Calculations with PBEsol in VASP are used to find the share of Se replaced by Te that brings the formation energy of Sb2Se3 (single layer) to -0.14 eV/atom within 0.01 eV/atom. Only the following settings can be evaluated: 0, 33.3, 66.7, 83.3 and 100 %.

The search begins at 83.3 %, which gives -0.07 eV/atom.

Since the result exceeds the target and the direction is not yet known, a further run is made at 33.3 %, giving -0.14 eV/atom. This satisfies the tolerance, and the search is concluded.